### Minimum direct gap of ZnBi2Te4 (single layer) as a function of biaxial strain in its plane

The question considered here is at which biaxial strain in its plane the minimum direct gap of ZnBi2Te4 (single layer) reaches 1.047 eV, to within 0.006 eV. It is answered by calculations with revPBE in GPAW 26.7.0. Calculations can be performed only at the following settings: 0, +1.2, +2.4 and +3.6 %.

The search begins at 0 %, where the value obtained is 1.075 eV. The first run used a setting at one end of the available range, and its result was too high. Only settings on one side therefore remain, and the next run uses +1.2 %, which gives 1.047 eV. It agrees with the target of 1.047 eV within the tolerance, which concludes the search.